# Progress on finding the biaxial strain in the (0001) plane that gives CdCl2 (R-3m) the wanted band gap

For CdCl2 (R-3m) we set out to find the biaxial strain in the (0001) plane at which its band gap reaches 4.186 eV, within 0.010 eV, by calculation with r2SCAN+D3(BJ) in GPAW. Only the settings -1.5, -0.75, 0, +0.75 and +1.5 % were available for runs, and no values between them have been computed.

The first run, at +1.5 %, gave 4.013 eV. Since the first result was too low and had come from a setting at the edge of the range, every remaining candidate lay on a single side of it. The search moved to +0.75 %, and this run gave 4.075 eV.

The last two runs, joined by a straight line, point to about −0.59 %. At −0.75 %, the nearest setting we could use, the calculation gave 4.191 eV. That is close enough to the target of 4.186 eV, and no further runs were needed.